# Determination of the strain along [010] under uniaxial stress that yields a prescribed volume per atom in Ge3Sn2Te2Se3 (R3m)

A sequence of runs with PET-OMAD-S in UPET is carried out to identify the strain along [010] under uniaxial stress at which the volume per atom of Ge3Sn2Te2Se3 (R3m) equals 25.420 Å³ within 0.009 Å³. The settings considered here are restricted to -1.2, 0, +1.2 and +2.4 %.

The search is begun at +2.4 %, where 25.488 Å³ is found. It is known that stretching a crystal usually gives it more volume. With the current value too high, the calculation was therefore repeated at 0 %, which yielded 25.365 Å³.

A straight line through the last two runs reaches the target at about +1.1 %. The nearest available setting, +1.2 %, gives 25.423 Å³. With this value, the target of 25.420 Å³ is met within the tolerance, so the search was ended after three runs.